For In4SiO8 (C2/m), the pressure is sought at which the mean nearest-neighbour distance equals 1.949 Å to within 0.001 Å. The calculations use PBEsol in Quantum ESPRESSO. Runs can be carried out at the following settings only: 0, 1.5, 3 and 4.5 GPa.

At 0 GPa, the first calculation yields 1.962 Å. The value obtained is too high. Physically, pressure usually brings the atoms closer together. The search accordingly proceeds to 3 GPa, with a result of 1.953 Å.

Drawing a straight line through the last two results places the target at about 4.3 GPa. The run is made at 4.5 GPa, the nearest setting, and gives 1.949 Å. The result lies within the tolerance of the target value, so the search is complete after three runs.